The question here is at which biaxial strain in its plane the minimum direct gap of MoSeS (single layer) reaches 1.72 eV, within 0.01 eV. We answer it with PBE calculations in GPAW 26.7.0. The crystal structures had been relaxed beforehand with PBEsol. The available settings are limited to -1, 0, +1 and +2 %.

Starting at +2 %, the result is 1.48 eV. The value from the first run, made at one end of the range of settings, is too low. The remaining candidates all lie on one side of it. Taking 0 % next, we get 1.68 eV. The last step went the right way but not far enough, so we go on to -1 %. It gives 1.73 eV. The result falls within the tolerance, so the search is finished after three runs. Between the runs, the value would pass exactly 1.72 eV at about -0.80 %, judging by interpolation.